The aim here is to find the biaxial strain in the (0001) plane at which the strain normal to the plane of SiC (P6_3mc) comes to -1.25 %, within 0.10 %. Each step is a CHGNet 0.3.0+D3(BJ) calculation run in the chgnet package. Since calculations could be done at -1.5, -0.75, +0.75 and +1.5 % only, the question must be answered among these values.

The search opens with a run at -0.75 %, which gives 0.90 %.

+1.5 % is the next choice: the value is too high, and a crystal that is stretched in a plane usually gets thinner across it. It yields -1.28 %.

This is within the tolerance, so the search ends here.

Interpolation between the calculated points puts the setting for exactly -1.25 % at about +1.469 %.